### Screening crystals that contain arsenic by band gap

Using r2SCAN0 in VASP, we go through 14 crystals that contain arsenic one at a time, looking for a band gap of 1.828 eV within 0.070 eV. For the structures, we relied on a prior relaxation with PBEsol. The table below gives the mean atomic mass of each candidate, which is known beforehand.

| candidate | structure | mean atomic mass (u) |
|---|---|---|
| B3SbAsP | P3m1 | 43.3 |
| GaInSbAs | P2 | 95.3 |
| AlBAs2 | P-4m2 | 46.9 |
| RbLaMg4As4 | P2/m | 62.1 |
| Ga3SbAsP | P3m1 | 72.8 |
| In6SbAs2P3 | P-4m2 | 87.8 |
| Al4InSb2As3 | Cm | 69.1 |
| Al2AsPO8 | I-4 | 24.0 |
| FeAsCl | Pmn2_1 | 55.4 |
| AlInSbAs | Pmm2 | 84.6 |
| In3SbAsP | P3m1 | 95.4 |
| B4AsN3 | P-43m | 20.0 |
| RbYMg4As4 | P2/m | 57.1 |
| Al3SbAsP | P3m1 | 51.4 |

For crystals that contain arsenic, earlier results suggest a simple rule: a higher mean atomic mass mostly means a smaller band gap. We follow it here.

1. First up is Al4InSb2As3, with a band gap of 2.672 eV.
2. The value is too high. Going to a higher mean atomic mass, the next candidate is AlInSbAs at 84.6 u, giving 1.801 eV.

This is the crystal we were looking for, found after two runs.